**Searching among films that contain tellurium for a chosen ionisation energy**

We search 12 films that contain tellurium for one with an ionisation energy of 4.176 eV, give or take 0.050 eV, running PBE in the unnamed plane-wave code for one candidate at a time. The band gaps of the candidates come from earlier calculations and are listed below.

| candidate | crystal structure | film | band gap (eV) |
|---|---|---|---|
| Cd2Hg2Te3Se(11-20) | R3m | 9.3 Å | 0.9 |
| ZnTe(110) | zinc blende | 13.1 Å | 1.5 |
| CaTiTeO2(11-20) | P3m1 | 3.7 Å | 1.6 |
| Cd2TeSe(11-20) | P3m1 | 9.1 Å | 1.5 |
| Pb6Te2SeS3(110) | P2/m | 3.8 Å | 0.4 |
| CdPbTe2(10-10) | R-3m | 6.5 Å | 0.6 |
| K2SiPbTe4(010) | C2/m | 8.4 Å | 1.3 |
| Zn2Hg2TeSe2S(11-20) | R3m | 4.3 Å | 1.7 |
| Mg4TeSe3(11-20) | R3m | 4.3 Å | 2.9 |
| ZnCd4Te5(100) | Imm2 | 4.6 Å | 2.0 |
| Hg5Te2S3(11-20) | R3m | 8.8 Å | 0.9 |
| Sb4Te3Se3(010) | C2/m | 8.3 Å | 1.1 |

Among films that contain tellurium, a larger band gap mostly goes with a higher ionisation energy, according to earlier results. The search uses this to pick candidates.

First candidate: ZnTe(110). Its ionisation energy comes out at 5.184 eV. We need a lower value and turn to Pb6Te2SeS3(110), with a smaller band gap of 0.4 eV. It returns 4.204 eV. This is the crystal we want, and the search ends.